Target: elastic constant C33 of 382.23 GPa, within 10.00 GPa, among 9 crystals of space group P6/mmm that contain copper. Method PBEsol, program unnamed, one candidate per run.

Values of formation energy for the candidates are known from earlier calculations and are given in the following table.

| candidate | formation energy (eV/atom) |
|---|---|
| ThCu2 | −0.1783 |
| Cu3W4 | 0.2864 |
| Ta4Cu3 | 0.0226 |
| TiCu2 | −0.1320 |
| Ni3CuSn2 | −0.0466 |
| TaCu2 | 0.0133 |
| Cu2Mo | 0.2361 |
| LaCu2 | −0.1685 |
| Nb4Cu3 | 0.0140 |

Earlier results for crystals of space group P6/mmm that contain copper show that those with a higher formation energy mostly have a higher elastic constant C33. This trend, which holds for crystals of space group P6/mmm that contain copper, was used to guide the choice.

First run, Ni3CuSn2: elastic constant C33 276.92 GPa.

Since the result is too low, Ta4Cu3 follows, its formation energy being higher at 0.0226 eV/atom. It gives 407.27 GPa.

From a straight line through the latest two points, a formation energy of about 0.0093 eV/atom is expected. TaCu2 (0.0133 eV/atom) is calculated next: 388.93 GPa.

This crystal is the one sought, and the search ends here.